# Birefringence of CsI (rock salt) as a function of biaxial strain in the (111) plane

To locate the biaxial strain in the (111) plane that brings the birefringence of CsI (rock salt) to -0.0052 (tolerance 0.0007), we carried out a series of PBEsol calculations with Quantum ESPRESSO. Calculations are available only at the following settings: 0, +1, +2 and +3 %.

The first run, at 0 %, gives 0.0000.

Since the initial calculation was performed at the extreme setting and already exceeded the target, the search could continue in one direction only. The setting +1 % was examined next and yielded -0.0050.

The tolerance is thus satisfied, and the search terminates after two runs.